SrCaRu2O6 (I-42m): the biaxial strain in the (100) plane needed for a target maximum atomic spin moment

This search finds the biaxial strain in the (100) plane that gives SrCaRu2O6 (I-42m) a maximum atomic spin moment of 1.402 μB, within 0.008 μB. Each run is a PBE calculation in VASP. Only the settings -1.5, 0, +1.5 and +3 % can be computed.

Run one, at +1.5 %: 1.374 μB. This is too low, and a single run does not show which way to go. A second run at −1.5 % gives 1.252 μB.

The change went the wrong way, so the next run is at +3 %, on the opposite side, yielding 1.403 μB. The value falls within the tolerance, and no further runs are needed. Between the runs, interpolation gives about +2.95 % for a value of exactly 1.402 μB.